To identify which of 9 crystals of space group I4/mmm that contain lead reaches a mean nearest-neighbour distance of 3.237 Å, within 0.040 Å, the candidates are calculated in turn with SevenNet-l3i5 in SevenNet 0.13.0. Known values of the mean atomic mass are given for all candidates in the following table.

```
candidate	mean atomic mass (u)
Sn4PbS5	84
Sn4PbTe5	132
Sn4PbSe5	108
In2Pb3O5F2	81
In2Pb3O6	86
Ta2PbBi2O9	81
LiLaTi4Pb2O12	47
Tl2CuPb2O6	89
ZrPb3	178
```

Earlier results for crystals of space group I4/mmm that contain lead show that a higher mean atomic mass mostly goes with a larger mean nearest-neighbour distance. This is used to guide the choice. As the first candidate, In2Pb3O5F2 is calculated, and its mean nearest-neighbour distance comes out as 2.298 Å. This is too low, so a crystal with a higher mean atomic mass is taken next: ZrPb3, with 178 u. It gives 3.231 Å. The target is met by this crystal, so no further candidates are examined.